## Adjustment of thickness of a film with (010) faces to reach a chosen minimum direct gap for Cd3HgTe4 (Cm)

The aim is to find the thickness of a film with (010) faces that brings the minimum direct gap of Cd3HgTe4 (Cm) to 1.47 eV within 0.05 eV, using LDA calculations performed in CP2K. Geometries were taken from a prior relaxation with PBEsol. The available runs are restricted to the settings 4.6, 6.9, 9.2 and 11.5 Å.

The search starts at 11.5 Å, where the result is 1.22 eV. Because the initial run was made at the extreme setting and its value was too low, the search could continue in one direction only. At 6.9 Å the value is 1.69 eV. The target is bracketed by the runs at 6.9 Å and 11.5 Å. The next run, at 9.2 Å, gives 1.44 eV. With this result the target of 1.47 eV is met within the tolerance, and the search ends.